Exercise: adjusting the share of P replaced by As to set the bulk modulus of MgSiP2 (I-42d)

For MgSiP2 (I-42d), which share of P replaced by As gives a bulk modulus of 64.0 GPa, to within 0.6 GPa? Calculations with PET-OMat-S, run in UPET 0.3.1, will tell us. The runs are restricted to 0, 25, 50, 75 and 100 %, and no other settings can be used.

At 0 %, the first calculation gives 69.8 GPa. At the extreme setting the value is too high. With no setting further out to try, the search has to continue on the opposite side, and 50 % is the next candidate. Its result is 63.9 GPa. This is within the tolerance, so the search stops here. If we interpolate between the runs, exactly 64.0 GPa corresponds to about 49.2 %.